# Which of the crystals that contain titanium has the required longitudinal speed of sound?

Among 12 crystals that contain titanium, which one has a longitudinal speed of sound equal to 9.1 km/s, to within 0.2 km/s? We answer this by calculating the longitudinal speed of sound of candidates in turn, using MACE-MPA-0 in MACE 0.3.16.

From earlier calculations, the volume per atom of each candidate is already known, as listed below.

| candidate | volume per atom (Å³) |
|---|---|
| TiTaRu2 (Heusler) | 15.17 |
| Hf2TiNbO8 (I-4m2) | 10.51 |
| TiSi2SnO8 (Immm) | 9.74 |
| HfTiC (R3m) | 14.73 |
| TiCo4W (R-3m) | 12.28 |
| TiNbN2 (Imma) | 10.23 |
| TiWSi2Ge2 (C2) | 14.59 |
| TiTeO4 (Cmmm) | 12.56 |
| ZrHfTiVO8 (Pm) | 19.20 |
| TiW3Si2C6 (P31m) | 11.93 |
| TiVCN (P3m1) | 9.22 |
| Ti2CoMo (P4/mmm) | 14.47 |

In earlier results for crystals that contain titanium, those with a larger volume per atom have mostly had a lower longitudinal speed of sound, so we choose candidates with this in mind.

1. The search opens with TiTaRu2, which gives 5.0 km/s.
2. The result is below the target. The next candidate should have a smaller volume per atom, and TiVCN, at 9.22 Å³, gives 9.1 km/s.

This is the crystal that meets the target of 9.1 km/s, and we stop after two runs.